### Finding the shear strain between [001] and [100] at which NiRu (P4/mmm) reaches a target minimum optical phonon frequency

The goal is a minimum optical phonon frequency of 167.2 cm⁻¹ for NiRu (P4/mmm), within 1.0 cm⁻¹, by adjusting the shear strain between [001] and [100]. The runs below were done with PBEsol in VASP. Of all the settings one might want, only 0, +1.5, +3 and +4.5 % can actually be computed.

The first calculation is at +1.5 % and yields 183.8 cm⁻¹.

Too high so far. To see which way the value moves, a second run at 0 % is needed, and it gives 186.5 cm⁻¹.

Since the value moved away from the target, the next run is at +4.5 %, in the opposite direction. It gives 166.7 cm⁻¹.

This result is close enough to 167.2 cm⁻¹, and the search ends after three runs.

Interpolated between the calculated points, the setting for exactly 167.2 cm⁻¹ is roughly +4.41 %.